At which biaxial strain in the (0001) plane does the density of states near the Fermi level of HfVN2 (P-6m2) reach 0.535 states/eV per atom, within 0.010 states/eV per atom? Calculations with PW91 in FLEUR answer this. The structures were relaxed with a different method, PBEsol, before these calculations. A run can be set up at -1.2, 0, +1.2 and +2.4 %, but not at any other setting.

The first setting is 0 %, and it gives 0.441 states/eV per atom. The result is too low, but a single run does not show the direction. The next run, at +2.4 %, gives 0.580 states/eV per atom. A linear estimate from the last two runs points to about +1.6 %. The closest setting on offer is +1.2 %. It gives 0.505 states/eV per atom. No available setting meets the target. The neighbouring settings +1.2 % and +2.4 % give results on either side of 0.535 states/eV per atom, but both miss the tolerance. Closest is +1.2 %, at 0.505 states/eV per atom. Linear interpolation puts the target at about +1.7 %.